Target for this search: an ionisation energy of 5.83 eV, within 0.07 eV, among 11 films that contain chlorine. Candidates are calculated in turn with PBEsol in VASP. From earlier calculations, band gap is already known for each candidate:

```
candidate,crystal structure,film,band gap (eV)
Cs3H3Cl2F4(100),–,"9 Å, Cl at the surface",4.90
K5Br2Cl3(11-20),R-3m,4.5 Å,4.37
Cu5Br2Cl3(110),–,"9 Å, Br at the surface",1.07
Ba2BrCl3(001),–,"9 Å, Br at the surface",5.08
AgBi2S3Cl(010),P2_1/m,9.9 Å,1.14
Mg3H2I2Cl2(100),–,"7 Å, I at the surface",2.48
KCl(110),–,"9 Å, K at the surface",4.45
Sr2CN2Cl2(100),C2/m,4.8 Å,3.59
CaBrCl(110),P2/m,7.1 Å,4.58
Cs2BrClO6(010),Cm,9.6 Å,4.27
Na2MgCl4(100),Pbam,6.9 Å,4.09
```

In earlier results for films that contain chlorine, band gap and ionisation energy mostly rise together: a larger band gap goes with a higher ionisation energy. This guides the choice.

The first candidate is Cs3H3Cl2F4(100), with an ionisation energy of 6.91 eV. Too high. Next is Mg3H2I2Cl2(100), whose band gap of 2.48 eV is smaller, with a result of 5.66 eV. Too low. Next is Sr2CN2Cl2(100), whose band gap of 3.59 eV is larger, with a result of 5.23 eV. The result for Sr2CN2Cl2(100) moved away from the target, against the rule of thumb, so band gap is not all that counts. The search goes on. Since the result is too low, KCl(110) is chosen next for its larger band gap of 4.45 eV, and it gives 5.85 eV. Here the result is within the tolerance around the target 5.83 eV, so this is the crystal sought.